To identify the pressure giving a lattice thermal conductivity at 300 K of 38 W/(m K) (tolerance 1 W/(m K)) for TiPdGe (half-Heusler), we performed PBEsol calculations in Quantum ESPRESSO at several settings. Runs are available at 0, 5, 10 and 20 GPa and at no other settings.

A calculation at 0 GPa gives a value of 29 W/(m K). An undershoot at the very first run, which used the outermost setting, leaves a single direction open. Moving one step in that direction, to 10 GPa, gives 37 W/(m K). This meets the target within the tolerance, and the search is therefore complete.